At which strain along [110] under uniaxial stress does the minimum optical phonon frequency of SrB6 (Pm-3m) come to 151.41 cm⁻¹, within 0.80 cm⁻¹? Calculations with PBEsol in Quantum ESPRESSO give the answer. Results can be looked up for the settings -2.25, -1.5, -0.75 and 0 %, but not for any intermediate setting.

A first calculation at −0.75 % yields 155.83 cm⁻¹. The result is above the target. A single run does not tell us the direction, so a second one follows at −1.5 %, giving 150.87 cm⁻¹. With this result the target of 151.41 cm⁻¹ is met, and the search ends. Between the runs, the value should pass exactly 151.41 cm⁻¹ at about −1.418 %, judging by interpolation.